Looking through crystals of space group Immm for a given volume per atom

Using PET-MAD-S 1.6 in UPET 0.3.1, we calculate the volume per atom of 12 crystals of space group Immm one at a time until one comes to 24.716 Å³, within 0.700 Å³.

The mean atomic mass of each candidate is already known and is listed below.

| candidate | mean atomic mass (u) |
|---|---|
| ZrHfB4 | 52.16 |
| Ag2PtH2 | 82.57 |
| Zr2HfTi2N5 | 52.67 |
| La3Au4Sn4 | 152.68 |
| ZrVSi2 | 49.58 |
| Ir3RuO8 | 67.14 |
| HfPb3O8 | 77.34 |
| Pb3TeSe2 | 151.19 |
| Sr2CuO3 | 47.80 |
| Mg3Te2Se | 67.85 |
| ZnCd2Br4F2 | 71.98 |
| Ti3SnO8 | 32.53 |

Previous results for crystals of space group Immm point to a simple trend, in which those with a higher mean atomic mass mostly also have a larger volume per atom. The choice of candidates follows this trend. Starting with HfPb3O8, we get 13.677 Å³. To bring the result up, we choose La3Au4Sn4, whose mean atomic mass is higher at 152.68 u. The calculation gives 25.153 Å³. This is the crystal we were looking for, and the search ends here.